For Ba3Sn2 (P4_32_12), we look for the strain along [001] under uniaxial stress at which the uniaxial stress equals -0.5 GPa within 0.1 GPa. Each run uses PET-MAD-S 1.6 in UPET. We can run the calculation only at -1, -0.5, +0.5 and +1 %.

At +1 %, the starting point, the calculation yields 0.5 GPa. The value so far is too high. Since more stretching needs more tensile stress, the next run moves to +0.5 %, which gives 0.2 GPa. A straight line through the last two runs reaches the target at about -0.67 %. The nearest available setting is -0.5 %, and it gives -0.2 GPa. A linear estimate from the last two runs places the target near -1.25 %. We run at -1 %, the closest available setting, and obtain -0.5 GPa. With this value inside the tolerance, the search stops. It takes four runs in all.